Using HSE06@PBE in GPAW, the band gap of 12 crystals that contain chlorine is calculated one at a time until one comes to 6.35 eV, within 0.20 eV. The relaxation of the structures was done separately, with r2SCAN, before these calculations.

We already know the mean atomic mass of all the candidates. They are listed here:

```json
[
  {"candidate": "K2BrCl (C2/m)", "mean atomic mass (u)": 48.39},
  {"candidate": "Sr2IBrCl2 (P-6m2)", "mean atomic mass (u)": 75.49},
  {"candidate": "RbSrCl3 (P4/mbm)", "mean atomic mass (u)": 55.89},
  {"candidate": "Cs4As3Cl3 (Cm)", "mean atomic mass (u)": 86.28},
  {"candidate": "Li6BrClO2 (P4/mmm)", "mean atomic mass (u)": 18.90},
  {"candidate": "Ag5Cl4F (I4/mmm)", "mean atomic mass (u)": 70.01},
  {"candidate": "Bi2Cl5F (I4/mmm)", "mean atomic mass (u)": 76.78},
  {"candidate": "Cs2Pb2Br3Cl3 (Pmm2)", "mean atomic mass (u)": 102.63},
  {"candidate": "Cs2TeI3Cl3 (Fmm2)", "mean atomic mass (u)": 97.83},
  {"candidate": "Mg2NCl (R-3m)", "mean atomic mass (u)": 24.52},
  {"candidate": "BaSrCl2F2 (Imma)", "mean atomic mass (u)": 55.64},
  {"candidate": "SnClF (P4/nmm)", "mean atomic mass (u)": 57.72}
]
```

For crystals that contain chlorine, earlier results suggest that the mean atomic mass and the band gap mostly move in opposite directions: a higher mean atomic mass tends to mean a smaller band gap. I chose the candidates with this in mind.

1. First came Cs2TeI3Cl3. Its band gap came out at 2.28 eV.
2. Since the result is below the target, I moved to a lower mean atomic mass and took K2BrCl (48.39 u), which gave 5.75 eV.
3. Too low, so the search moved to a lower mean atomic mass. The next candidate, Mg2NCl with 24.52 u, gave 3.74 eV.
4. Against the rule of thumb, Mg2NCl took the result further from the target. So the mean atomic mass is only part of the picture, and the search continues. Since the result is below the target, I moved to a lower mean atomic mass and took Li6BrClO2 (18.90 u), which gave 6.21 eV.

Since that is close enough to 6.35 eV, this crystal is the one the search was meant to find, and the search ends after four runs.